# Selection of a crystal with a given volume per atom from crystals that contain aluminium

A volume per atom of 11.590 Å³, to within 0.500 Å³, is sought among 10 crystals that contain aluminium. One candidate at a time is calculated with PBE in the unnamed plane-wave code.

The mean atomic mass of each candidate is already known and is listed below.

| candidate | structure | mean atomic mass (u) |
|---|---|---|
| Sr2NbAlO6 | P4/mmm | 39.1 |
| AlCuSeS | R3m | 50.4 |
| Al2InBN4 | P3m1 | 29.5 |
| YAl2BiO6 | R32 | 44.8 |
| Sc2AlN3 | C2/m | 26.5 |
| Al3As2P | Imm2 | 43.6 |
| AlCuSiSe4 | Aem2 | 62.1 |
| BeAlGaO4 | P2_1/m | 24.2 |
| Al8Fe4Co3Ni | Pm-3m | 42.2 |
| CrAl3Cd2S8 | R-3m | 43.9 |

In earlier results for crystals that contain aluminium, the mean atomic mass and the volume per atom mostly rise together: a higher mean atomic mass is accompanied by a larger volume per atom. The choice of candidates follows this trend. The first candidate is Sc2AlN3, and its volume per atom comes out as 10.527 Å³. As the value lies below the target, Al2InBN4 is selected, having a higher mean atomic mass of 29.5 u. It gives 10.748 Å³. A straight line through the last two results puts the target at a mean atomic mass of about 40.9 u. Of the remaining candidates, Al8Fe4Co3Ni comes nearest (42.2 u) and gives 11.723 Å³. The crystal looked for is thus identified, its result matching the target of 11.590 Å³.